The aim is to find which of 10 crystals of space group R-3 has a band gap of 2.908 eV, within 0.100 eV. The band gap is calculated with PBE in GPAW, one candidate at a time. Structural relaxation was done separately, with PBEsol, before the properties were calculated.

Before the search, the mean atomic mass of all candidates is known. The values are given below.

```
candidate,mean atomic mass (u)
TiSn3O8,44
In6WO12,56
Sn,119
TiZnBr6,74
Si3GeO8,24
TiZnCl6,41
TiZnI6,109
MgTiO3,24
LiNbS3,39
Sc3InO6,35
```

For crystals of space group R-3, earlier results show a general trend: where the mean atomic mass is higher, the band gap is mostly smaller. This trend guides the choice.

The calculation for In6WO12, the first candidate, gives 2.139 eV. This is too low, so the next candidate should have a lower mean atomic mass: LiNbS3, with 39 u. It gives 0.921 eV. Here the rule of thumb fails: LiNbS3 moves the result away from the target. The mean atomic mass alone cannot predict the outcome, so the search proceeds. Since the result is below the target, a crystal with a lower mean atomic mass is chosen next. This is Si3GeO8, whose mean atomic mass is 24 u, and its result is 2.869 eV. That result is within the tolerance, so this is the crystal that was sought.